We next determine the biaxial strain in the (0001) plane that gives Zn8Se3S5 (P3m1) a mean nearest-neighbour distance of 2.3738 Å, within 0.0010 Å, through a series of PET-OMat-S+D3(BJ) calculations in UPET. Runs are available at 0, +1, +2 and +3 % and at no other settings.

The first run, at 0 %, gives 2.3544 Å. The value so far is too low. Since stretching a crystal usually moves its atoms apart, the next run moved to +1 %, which gave 2.3614 Å.

From a straight line through the last pair of results, the target should be reached near +2.8 %. The nearest setting available to us is +3 %, and it yields 2.3743 Å. This meets the target of 2.3738 Å within the tolerance, which concludes the search.